Which strain along a shortest lattice vector under uniaxial stress gives CdSnSe2 (single layer) a band gap of 1.446 eV, within 0.010 eV? This is determined with PBEsol in VASP. Runs are possible only at the following settings: 0, +0.75, +1.5 and +3 %.

A first run at +1.5 % yields 1.300 eV.
This is too low, and one run does not show which way to go. A second run at +0.75 % gives 1.370 eV.
A straight line through the last two runs reaches the target at about -0.06 %. The nearest available setting, 0 %, gives 1.441 eV.
This is within the tolerance. The search is complete after three runs.

All runs described above are listed below in the order in which they were made.

| strain (%) | band gap (eV) |
|---|---|
| 1.5 | 1.300 |
| 0.75 | 1.370 |
| 0 | 1.441 |